To find the biaxial strain in the (001) plane that brings the mean nearest-neighbour distance of Ni2Cu (I4/mmm) to 2.483 Å (within 0.001 Å), a series of MACE-MPA-0 calculations was run in MACE. Only the following settings can be checked: -1, 0, +1 and +2 %.

Run 1 was made at +1 % and gave 2.489 Å. At this stage the value is too high. Given that stretching a crystal usually moves its atoms apart, -1 % is the setting to try. It returns 2.476 Å. The next setting comes from a straight line through the last two runs, which hits the target at roughly +0.1 %. Nearest available is 0 %, with 2.483 Å. The result meets the target (2.483 Å) within tolerance. Search complete.